## A worked example: biaxial strain in the (0001) plane and the density of MoSe2 (P6_3/mmc)

Our question: at what biaxial strain in the (0001) plane does the density of MoSe2 (P6_3/mmc) reach 6.71 g/cm³, within 0.02 g/cm³? We answer it with PET-MAD-S 1.6+D3(BJ) calculations in UPET 0.3.1. Runs are possible at -1.6, -0.8, 0, +0.8 and +1.6 %, and at no other setting.

Run one, at 0 %, gives 6.78 g/cm³. Physics tells us that stretching a crystal usually lowers its density. The value is too high, so we step to +0.8 %. The result is 6.70 g/cm³.

The result lies within the tolerance. The search is over after two runs. We can go one step further on paper. Interpolating between runs, 6.71 g/cm³ exactly would come at about +0.700 %.